**A crystal with a chosen electron affinity from among films that contain oxygen**

We seek, among 8 films that contain oxygen, a crystal with an electron affinity of 1.632 eV to within 0.100 eV. Each candidate is calculated in turn with PBE0, using the unnamed plane-wave code. It should be said that the structures were not relaxed in these calculations but had been relaxed beforehand with r2SCAN.

The band gap of each candidate is already known from earlier calculations and is listed in the following table.

```
candidate,crystal structure,film,band gap (eV)
NbAlO4(010),Pbcn,11.3 Å,5.0
YPO4(110),I4_1/amd,12.2 Å,7.2
SrBiClO2(100),Cmcm,11.4 Å,3.6
Sr2GaSbO6(100),I4/m,11.0 Å,3.3
CdSnO3(11-20),R-3,8.2 Å,3.4
KSbO3(10-11),R-3,18.2 Å,5.0
Zn2SiO4(010),Pbam,4.7 Å,4.1
ZrSO(101),P4/nmm,9.3 Å,3.0
```

Earlier results for films that contain oxygen show that those with a larger band gap mostly have a smaller electron affinity. This guides the choice among the candidates. A first calculation, for Zn2SiO4(010), gives 2.319 eV. Since the result exceeds the target, we turn to a larger band gap and take NbAlO4(010), with 5.0 eV, which gives 3.270 eV. The result for NbAlO4(010) departs from the target, against the rule of thumb, which makes clear that the band gap is not all that counts. The search proceeds nonetheless. As the last result is too high, we move to YPO4(110), whose band gap is larger at 7.2 eV, and obtain 1.680 eV. This is the crystal that was sought, and the search ends here.